Adjusting the biaxial strain in the (001) plane to set the volume per atom of Si2GeN4 (P2_1/m)

For Si2GeN4 (P2_1/m), we searched for the biaxial strain in the (001) plane yielding a volume per atom of 10.843 Å³ within 0.040 Å³, with each run calculated at the PET-OMat-S level in UPET. Runs can be carried out only at -3, -1.5, 0, +1.5 and +3 %, with no intermediate settings.

Starting at 0 %, we obtain 11.284 Å³. So far the value is too high. It is known that stretching a crystal usually gives it more volume, and the search therefore continues with -1.5 %, for which we obtain 11.067 Å³.

According to a linear estimate from the last two runs, the target is reached at about -3.0 %. At -3 %, the closest available setting, we find 10.845 Å³. Since this is within the tolerance, the search is complete after three runs.